We seek the pressure for which the lattice parameter c of TlAuAsCl (P3m1) equals 7.526 Å within 0.040 Å. The calculations are done with rev-vdW-DF2 using VASP. Runs were possible only at the settings 0, 1, 2, 3 and 4 GPa.

A first calculation at 4 GPa returns 6.937 Å.

The value obtained so far is too low. Since pressure usually shortens the lattice parameters, the search moves to 2 GPa. This run gives 7.318 Å.

The last two runs suggest, on a straight line, a setting of about 0.9 GPa. The closest available choice is 1 GPa, which gives 7.554 Å.

The result is within the tolerance. No further runs are needed.